The question was which of 16 crystals that contain phosphorus has a Young's modulus of 271.2 GPa, to within 10.0 GPa. I calculated the Young's modulus for one candidate at a time with PBEsol in VASP. Here are the volumes per atom of the candidates, as known from previous calculations:

| candidate | structure | volume per atom (Å³) |
|---|---|---|
| Zr4PN3 | Pm-3m | 13.4 |
| Zr2TaP3 | I4/mmm | 17.1 |
| AlIn2Sb2P | P3m1 | 29.6 |
| AlGa2As2P | Imm2 | 21.9 |
| GaB3P4 | P-43m | 13.5 |
| Y4AsPSe3 | P-6m2 | 26.5 |
| Ca3Ag3AsP2 | P-6 | 19.6 |
| Sr3PCl3 | Pm-3m | 30.2 |
| In4BiP3 | I-42m | 28.1 |
| Al3PN2 | Cmc2_1 | 13.0 |
| AlGa2InAsP3 | Pm | 22.1 |
| LaFe2P2 | I4/mmm | 15.3 |
| SrLiIn3P4 | P-43m | 25.8 |
| OsAsP | P2_12_12 | 15.8 |
| LiMgP | half-Heusler | 17.7 |
| SrPH | R3m | 20.0 |

For crystals that contain phosphorus, previous results suggest that where the volume per atom is larger, the Young's modulus is mostly lower. I let that guide the search.

First up was AlIn2Sb2P, at 60.1 GPa. That is too low, so the next candidate had a smaller volume per atom: Zr2TaP3, at 17.1 Å³. It gave 218.1 GPa. With the result too low, I turned to GaB3P4, which has a smaller volume per atom (13.5 Å³), and obtained 265.7 GPa. This crystal fits the target, so no further candidates needed checking.